The aim was a quasiparticle mass enhancement of 1.891 for VTe2 (P6_3mc), within 0.004, by varying the pressure. Calculations used PBEsol+DMFT in w2dynamics. All structures were first relaxed with rev-vdW-DF2. The DMFT results are for the paramagnetic state at 600 K. Only 0, 0.5, 1 and 2 GPa are available as settings for the runs.

Starting at 2 GPa, we obtain 1.801. An extreme setting was tried first. It gave a value that was too low, which left settings on one side only. The second run, with 0.5 GPa, gave 1.844. The target was not yet reached, so we went on to 0 GPa. It gives 1.889. The result is close enough to 1.891, so no further runs were needed.